At what pressure does the lattice parameter a of WSnO5 (Pm) come to 3.699 Å, to within 0.008 Å? I looked for it with WC, run in SIESTA 5.4.2. Any run would have to use one of 0, 5, 10, 15 and 20 GPa.

The first run, at 20 GPa, gives 3.623 Å.

Right now the value is too low. Since pressure usually shortens the lattice parameters, I moved to 15 GPa. The value there is 3.637 Å.

That step went the right way but not far enough. So I went further, to 10 GPa. It gives 3.685 Å.

The last step helped, but not enough. 5 GPa, further along, gives 3.723 Å.

No setting meets the tolerance. 5 GPa and 10 GPa are neighbours, and the target of 3.699 Å falls between their results. Both miss it by too much. The nearest is 10 GPa at 3.685 Å. Interpolating linearly, the target would be reached near 8.2 GPa.